### Screening crystals of space group Pm that contain chlorine for a wanted formation energy

Goal: find, among 9 crystals of space group Pm that contain chlorine, a crystal whose formation energy is −2.0052 eV/atom give or take 0.0800 eV/atom. Method: PBEsol, code: unnamed code, one crystal per run. Before starting, it helps to have the volume per atom of each candidate at hand. These values come from earlier calculations:

| candidate | volume per atom (Å³) |
|---|---|
| La2Br5Cl | 29.5 |
| ScBr2Cl | 31.1 |
| LaBr2Cl | 28.7 |
| Cs4Sn4BrCl11 | 31.4 |
| CsKAg4IBrCl4 | 30.2 |
| LaScBr4Cl2 | 29.1 |
| BaSrIClF2 | 24.4 |
| Ca4BrClF6 | 17.1 |
| Ba4ClF7 | 20.2 |

Earlier results tell us that for crystals of space group Pm that contain chlorine, the formation energy is mostly higher when the volume per atom is larger. That guides the choice here. For Ca4BrClF6, the first candidate, the formation energy is −3.5053 eV/atom. That is too low, so next we take a crystal with a larger volume per atom: LaBr2Cl, whose volume per atom is 28.7 Å³. It gives −2.3031 eV/atom. The result is below the target. We move to a larger volume per atom and pick CsKAg4IBrCl4 (30.2 Å³), which gives −0.9409 eV/atom. The linear estimate says a volume per atom of about 29.0 Å³. We pick LaScBr4Cl2, whose volume per atom of 29.1 Å³ is the closest available, and obtain −2.0488 eV/atom. The result lies within the tolerance, so this crystal is the one we wanted.